Which biaxial strain in its plane puts the electron affinity of WS2 (single layer) at 3.902 eV, within 0.020 eV? Calculations with HSE06 in Quantum ESPRESSO settle it. The structures were relaxed with PBEsol beforehand. Runs are only available at -1, -0.5, 0, +0.5 and +1 %.

At 0 % the result is 3.794 eV. Too low, but one run can't show which way to move. A second run at +1 %: 4.000 eV. A straight line through the last two runs reaches the target at about +0.52 %. The nearest available setting is +0.5 %, which gives 3.898 eV. That meets the target of 3.902 eV within the tolerance, so no further runs are needed.